# Search among crystals of space group Cm for a set effective electron mass

The search covers 11 crystals of space group Cm, and ends when a candidate with an effective electron mass of 0.65 mₑ, within 0.01 mₑ, is found. Each PBE calculation is done in VASP.

The candidates and their band gap, taken from earlier calculations, are shown below.

| candidate | band gap (eV) |
|---|---|
| MgZnCd6Se5S3 | 0.8 |
| Y4ScInN6 | 0.7 |
| GaInBN3 | 1.2 |
| Mg2Cd2TeSe3 | 1.0 |
| Al3Ga2SbAs2P2 | 0.8 |
| ScGa3In2N6 | 1.0 |
| YSc2In3N6 | 1.4 |
| Cs2Sn4Br5Cl5 | 3.0 |
| Be3HgS4 | 1.8 |
| Mg2Hg2TeSe3 | 0.3 |
| Al5GaP5N | 0.8 |

Earlier results for crystals of space group Cm show that those with a larger band gap mostly have a larger effective electron mass, which guides the choice of candidate.

The first calculation, for Y4ScInN6, gives an effective electron mass of 0.30 mₑ. Since this lies below the target, the next candidate is Be3HgS4, with a larger band gap of 1.8 eV. It gives 0.27 mₑ. The result for Be3HgS4 moved away from the target, against the rule of thumb, so the band gap is not all that counts. As the result is too low, the search moves to a larger band gap, choosing Cs2Sn4Br5Cl5 (3.0 eV). This gives 0.65 mₑ. That matches the target of 0.65 mₑ, and the search stops after three runs.